## Searching crystals that contain gallium for a chosen effective electron mass

We have 9 crystals that contain gallium and want one whose effective electron mass is 0.277 mₑ, give or take 0.010 mₑ. The effective electron mass is calculated with SIESTA at the LDA level, one crystal at a time. These calculations start from crystal structures that had been relaxed with another method, namely PBE.

Earlier calculations give the band gap for every candidate, as shown here.

| candidate | structure | band gap (eV) |
|---|---|---|
| Mg2ScGa3O8 | Cm | 2.39 |
| Al5GaIn6As2P10 | P1 | 1.04 |
| Y2GaInO6 | P-6m2 | 2.04 |
| GaAl3N4 | P3m1 | 3.35 |
| Sc2Al2GaInN6 | Amm2 | 0.67 |
| YAlGaN3 | Cm | 2.29 |
| Al4GaInAs4P2 | Pmm2 | 1.27 |
| Ga2HgS4 | P-42m | 1.12 |
| Sc2GaN3 | P3m1 | 1.98 |

A helpful pattern from earlier results on crystals that contain gallium is that a larger band gap usually comes with a larger effective electron mass. We follow it when choosing.

Our first calculation is for Mg2ScGa3O8, and it gives 0.293 mₑ. Too high. Following the rule of thumb, we move to a smaller band gap and try YAlGaN3 (2.29 eV), which gives 0.648 mₑ. Against the rule of thumb, YAlGaN3 takes us further from the target. This shows that band gap is not the only thing that matters, but we continue. Since the value is too high, we look for a smaller band gap. Sc2Al2GaInN6 has 0.67 eV, and its result is 0.283 mₑ. The result is near enough to 0.277 mₑ, and this crystal is the one we wanted.